The aim is to find the pressure at which H9C11O (P-1) has a lattice parameter b of 9.053 Å to within 0.020 Å, using rVV10 in the unnamed code. Only 0, 1, 2, 3 and 4 GPa can be used as settings for the runs.

The run at 0 GPa comes out at 9.385 Å. So far the result is too high, and pressure usually shortens the lattice parameters. That points to 2 GPa, which gives 9.138 Å. Drawing a straight line through the last two results suggests about 2.7 GPa. The nearest setting we can use is 3 GPa, giving 9.064 Å. That is within the tolerance of the target, so the search stops here.